Target: volume per atom of 37.948 Å³ (tolerance 1.000 Å³). Candidates: 13 crystals of space group Imm2. Method: PBEsol, GPAW, one candidate per run. Each candidate is listed with its known mean atomic mass.

<table>
<tr><th>candidate</th><th>mean atomic mass (u)</th></tr>
<tr><td>CrAl2B2</td><td>25.5</td></tr>
<tr><td>Ga2S3</td><td>47.1</td></tr>
<tr><td>SrCaTa2O6</td><td>58.6</td></tr>
<tr><td>Si2Ge3SnN8</td><td>36.1</td></tr>
<tr><td>W3MoSi7Ge</td><td>76.4</td></tr>
<tr><td>HfTaCrN3</td><td>75.6</td></tr>
<tr><td>In5As4P</td><td>90.5</td></tr>
<tr><td>HfIn2Cu2SnO8</td><td>55.9</td></tr>
<tr><td>GeBi2Te3Se</td><td>136.1</td></tr>
<tr><td>Mg3TeSeS</td><td>51.9</td></tr>
<tr><td>GeSn2Pb3</td><td>155.3</td></tr>
<tr><td>Al2GaBi3</td><td>125.1</td></tr>
<tr><td>Cd2PbTe3</td><td>135.8</td></tr>
</table>

In earlier results for crystals of space group Imm2, mean atomic mass and volume per atom mostly rise together: a higher mean atomic mass means a larger volume per atom. This informs which candidate is tried.

First calculated: CrAl2B2, with a volume per atom of 11.423 Å³.

The value is too low. Cd2PbTe3, whose mean atomic mass is higher at 135.8 u, is calculated next and gives 37.672 Å³.

The result matches 37.948 Å³, so this crystal is the one sought. The search ends after two runs.